Among 10 crystals that contain silver, we look for one with a volume per atom of 24.84 Å³, within 0.60 Å³. The volume per atom is calculated with SevenNet-0+D3(BJ) using SevenNet, for one candidate after another. Each candidate's mean atomic mass is known in advance. The values are as follows.

```
candidate            mean atomic mass (u)
CuAgCl2 (P-4m2)                      60.6
RbAgO (I4/mmm)                       69.8
CuAgI2 (P-4m2)                      106.3
AgSbO3 (R-3)                         55.5
AgNbO3 (Fd-3m)                       49.8
In4CuAg3S8 (Pm)                      68.9
Cs2InAgCl6 (Fm-3m)                   70.1
LiAgAu2Br8 (P-1)                     95.7
Cs2AgBiBr6 (I4/mmm)                 106.2
CdAgHCO3 (P-6m2)                     40.2
```

Earlier results for crystals that contain silver show that those with a higher mean atomic mass mostly have a larger volume per atom, and this guides the choice of candidates.

The first candidate is AgNbO3, with a volume per atom of 14.42 Å³. Below the target: a higher mean atomic mass is needed, and RbAgO, at 69.8 u, gives 24.46 Å³. This crystal therefore meets the target, and the search stops after two runs.